In this example we search for a value of the biaxial strain in the (0001) plane. At that value, the mean nearest-neighbour distance of Al2GaSb2As (P3m1) should be 2.554 Å, give or take 0.002 Å. We use r2SCAN in GPAW for every run. Keep in mind that only a few settings are available. They are -2.25, -1.5, -0.75 and 0 %.

First we try −2.25 %. We obtain 2.535 Å. The current value is too low. Here the physics helps, since stretching a crystal usually moves its atoms apart. The next setting is therefore −0.75 %. It gives 2.551 Å. The direction was correct, but the step was too small. So we try 0 %. The result is 2.560 Å. Look at −0.75 % and 0 %. No other setting lies between them. The target of 2.554 Å falls between their results. But both results miss the tolerance. So the search ends with −0.75 % as the closest, at 2.551 Å. Drawing a straight line between the two results gives about −0.50 %.

Let us gather all the runs in one place. The table below shows them in the order they were made.

```
strain (%)  mean nearest-neighbour distance (Å)
−2.25                                     2.535
−0.75                                     2.551
0                                         2.560
```